The question was which of 8 sheets that contain chlorine had an electron affinity of 4.79 eV, within 0.10 eV. I calculated the electron affinity for one candidate at a time with HSE06@PBE in GPAW 26.7.0. I used structures that had been relaxed beforehand with rev-vdW-DF2.

The table below lists the band gap of each candidate, taken from earlier calculations.

| candidate | form | band gap (eV) |
|---|---|---|
| CaCl2 | 2 layers | 7.24 |
| MgCl2 | 3 layers | 7.10 |
| WCl2O2 | single layer | 3.32 |
| Ag2ReCl6 | 2 layers | 2.47 |
| GeSnPCl | single layer | 1.55 |
| ZnCl2 | 2 layers | 5.83 |
| CdSnCl4 | single layer | 3.92 |
| PbCl2 | parallel, Cl over Cl | 4.01 |

I relied on a trend seen in earlier results for sheets that contain chlorine: a larger band gap mostly came with a smaller electron affinity. The first candidate was CaCl2, and its electron affinity came out as 1.77 eV. The result was below the target, so the next candidate needed a smaller band gap. I chose Ag2ReCl6 (2.47 eV), which gave 4.74 eV. That matched the target of 4.79 eV within the tolerance, which made this crystal the answer.